## Adjusting the strain along [001] under uniaxial stress to reach a target band gap in SiGeO4 (Cmmm)

The question was at which strain along [001] under uniaxial stress the band gap of SiGeO4 (Cmmm) comes to 4.435 eV, within 0.020 eV. I answered it by calculations with mBJ in VASP. The structures were not relaxed in these calculations but had been relaxed with PBEsol before. The calculations can only be carried out at -2, -1, 0, +1 and +2 %, so the answer is limited to these settings.

The calculation at −2 %, the first of the series, gave 4.844 eV. With the extreme setting of the first run giving too high a result, every remaining candidate lay on a single side of it. Of these, 0 % was tried next, and the calculation returned 4.635 eV. Drawing a straight line through the last two results, one arrives at about +1.9 %. The closest setting available is +2 %, and it gave 4.424 eV. As this is within the tolerance, no further runs were needed. The search took three runs in total.